### Solving for strain along [001] under uniaxial stress: the volume per atom of CsSnI3 (cubic perovskite)

The task: find the strain along [001] under uniaxial stress at which CsSnI3 (cubic perovskite) has a volume per atom of 49.4 Å³, to within 0.1 Å³. We compute with SevenNet-l3i5 in SevenNet. Only -2, -1, 0, +1 and +2 % are available as settings for the runs.

The first run, at 0 %, gives 49.7 Å³. We know that stretching a crystal usually gives it more volume. With the current value too high, this points to -2 %, which yields 49.1 Å³.

The last two runs, joined by a straight line, reach the target near -1.0 %. The run at -1 %, the nearest setting, returns 49.4 Å³. The result meets the target 49.4 Å³ within the tolerance, and we stop here after three runs.